This search covers 11 crystals of space group R-3m. The target is an effective electron mass of 0.550 mₑ, with a tolerance of 0.020 mₑ, and I calculate the candidates singly with PBEsol in VASP. I start from earlier calculations, which give the minimum direct gap for every candidate:

```
candidate  minimum direct gap (eV)
Rb4LiF5                        5.7
BaSrI2F2                       2.5
InAg7O4                        0.7
RbN3                           4.4
K4BeP2                         1.2
Mg2ZnCdS4                      1.5
AlAuO2                         1.8
BaBeTe2                        0.9
Y2AlIn2N5                      1.6
MgZn4O5                        1.3
SrPbSe2                        1.4
```

I used a trend from earlier results for crystals of space group R-3m. Those with a larger minimum direct gap mostly also have a larger effective electron mass. The first calculation, for Y2AlIn2N5, gives 0.378 mₑ. The value is below the target. I therefore chose BaSrI2F2, with its larger minimum direct gap of 2.5 eV, and got 0.726 mₑ. From a linear estimate over the last two runs, the minimum direct gap should be about 2.0 eV. The closest remaining candidate is AlAuO2 at 1.8 eV, which gives 0.560 mₑ. This is the crystal I was looking for, so the search ends after three runs.